We want the biaxial strain in the (001) plane at which the mean nearest-neighbour distance of ZrVMoSi6 (P2) reaches 2.5502 Å, within 0.0020 Å. PBEsol calculations in VASP 6.6.1 answer this. Our data set gives results at -0.8, 0, +0.8 and +1.6 % only.

We begin with +0.8 %. This gives 2.5348 Å.

Here stretching a crystal usually moves its atoms apart. Our result is too low, so +1.6 % is the sensible next step. It yields 2.5505 Å. This meets the target of 2.5502 Å. The search ends.